# Locating a target mean nearest-neighbour distance within a set of crystals that contain oxygen

To find a crystal among 11 crystals that contain oxygen with a mean nearest-neighbour distance of 2.1400 Å (within 0.0100 Å), candidates were calculated one after another at the PBEsol level using VASP.

The table below gives the known mean atomic mass for all candidates.

| candidate | structure | mean atomic mass (u) |
|---|---|---|
| AlBiO3 | P-3m1 | 56.8 |
| Ba2Sr2ZrHf3O12 | P4mm | 63.4 |
| CdSnO2 | I4mm | 65.8 |
| Ba2CaGe4PbO12 | I4/mmm | 50.2 |
| Nb2PbO6 | R3 | 54.3 |
| Mg3AlInO6 | R3m | 28.2 |
| CO2 | P6_222 | 14.7 |
| FeCoPb2O6 | Fm-3m | 62.5 |
| ZnIn2GeO6 | I4/m | 46.4 |
| CrCo2CuO4 | C2/m | 37.2 |
| CdTiO3 | R-3 | 41.7 |

Since earlier results for crystals that contain oxygen show that a higher mean atomic mass mostly goes with a larger mean nearest-neighbour distance, the candidates are chosen with this in mind. Calculated first, CdSnO2 has a mean nearest-neighbour distance of 2.1667 Å. As the result is too high, Ba2Sr2ZrHf3O12 was taken next because of its lower mean atomic mass, 63.4 u, and it gives 2.2250 Å. The value for Ba2Sr2ZrHf3O12 departs further from the target, against the expected trend, so the mean atomic mass is evidently not the only factor. Being too high, this led us to a candidate with a lower mean atomic mass, namely AlBiO3 (56.8 u), for which the calculation gives 2.1344 Å. As this value agrees with 2.1400 Å within the tolerance, this is the crystal sought, and the search ends here.